I looked for the uniaxial strain along z that brings the volume per atom of Li (bcc) to 19.94 Å³, within 0.04 Å³, using PBE in the unnamed plane-wave code and trying one setting after another. Runs are possible only at -3, -2.5, -2, -1.5, -1, -0.5, 0, +0.5, +1, +1.5, +2, +2.5 and +3 %, so that is the set of settings to choose from.

The first setting was -2.5 %, with a result of 19.76 Å³. Since the value was too low and stretching a crystal usually gives it more volume, the sensible next step was -1.5 %. It gave 19.96 Å³. Since this lies within the tolerance, the search was complete after two runs. An interpolation between the runs puts exactly 19.94 Å³ at around -1.600 %.